The aim is to find the biaxial strain in the (001) plane at which LaP (rock salt) has an in-plane stress of 2.2 GPa, to within 0.5 GPa. Each run uses PBEsol in GPAW 26.7.0. Calculations are available only at -2.4, -1.2, +1.2 and +2.4 %.

The first run, at −1.2 %, gives −2.5 GPa. It is established that more stretching needs more tensile stress. With the value so far too low, the search continues at +2.4 %. The result is 4.1 GPa. A linear estimate from the last two results puts the target near +1.4 %. The closest setting available, +1.2 %, gives 2.2 GPa. This is within the tolerance, and the search ends.